Calculations with LC-ωPBE, run in VASP, can tell us at which strain along [0001] under uniaxial stress the band gap of Si3Ge3N8 (R3) comes to 10.342 eV, within a tolerance of 0.040 eV. The atomic positions and cell shapes come from an earlier relaxation with HSE06, a different method from the one used for the values themselves. It helps to keep in mind that the calculations cover just -1.5, 0, +1.5 and +3 %, and nothing beyond these settings.

Starting at 0 %, the calculation returns 10.611 eV. That is too high, and a single run does not show which way to move, so a second run is made at -1.5 %. It gives 10.616 eV.

That step moved the result away from the target. Turning around, we try +3 % and get 10.202 eV. The last two points, joined by a straight line, suggest about +1.5 %. So the next run is at +1.5 %, the nearest setting, with a result of 10.427 eV. Two adjacent settings, +1.5 % and +3 %, produce results on opposite sides of 10.342 eV, but both are too far from it to count. The search therefore finds no suitable setting. The closest result belongs to +1.5 %, at 10.427 eV, and linear interpolation between the two puts the target near +2.1 %.